The question here is at which biaxial strain in its plane the minimum direct gap of WS2 (single layer) reaches 1.98 eV, within 0.02 eV, and calculations with GFN1-xTB in tblite are used to answer it. The search is confined to the settings -1, -0.5, 0, +0.5 and +1 %, since these are the only ones at which a run can be made.

A first calculation at −0.5 % yields 2.25 eV. The value so far lies above the target, but one run alone does not reveal the direction in which to move, so a second is made at 0 %, giving 2.16 eV. A linear estimate from the last two results places the target at about +1.00 %, so the next run is made at +1 %, the closest setting available, and gives 1.99 eV. The result falls within the tolerance of the target, and the search is complete after three runs.